# A search among crystals of four elements for a chosen volume per atom

Among 12 crystals of four elements, we look for a volume per atom of 25.898 Å³, within 0.700 Å³. Calculations with vdW-DF-cx in VASP test the candidates one after another.

Known beforehand is the mean atomic mass of each candidate:

```
candidate            mean atomic mass (u)
SnPbSeS (R3m)                      109.24
Li2PbBiN (P4mm)                     88.81
Al4TeSe2S (P3m1)                    53.19
AlGaBP3 (P3m1)                      33.41
AlGa3Bi2As2 (Cmm2)                 100.49
MnFe2Co2Ni7 (P-4m2)                 57.95
NbWSe2S2 (P-6m2)                    83.13
HfTi2NbN4 (P-6m2)                   52.89
CoNi2W2Si4 (P3m1)                   72.93
SrCaTi2O6 (P4/mmm)                  31.94
GaIn2Sb2P (I-4m2)                   95.64
FeCoNiPt (Pmmm)                     92.14
```

The choice is guided by earlier results. In crystals of four elements, a higher mean atomic mass mostly comes with a larger volume per atom.

First up: FeCoNiPt, with a volume per atom of 12.000 Å³.

The value is below the target. Next is SnPbSeS, with a higher mean atomic mass of 109.24 u. It gives 26.213 Å³.

Close enough. This is the crystal with a result near 25.898 Å³, and no more candidates are needed.